Calculations with PBEsol in GPAW were used to find at which thickness of a film with (311) faces the mean nearest-neighbour distance of Rh (fcc) came to 2.54 Å, within 0.01 Å. No runs were possible at settings other than 3.4, 8, 12.5 and 17.1 Å.

The starting point was 8 Å, where the value came out as 2.61 Å.

The result lay above the target, and a second point was needed to find the direction. At 3.4 Å the value was 2.54 Å.

The result matched the target of 2.54 Å within the tolerance, and no further runs were made.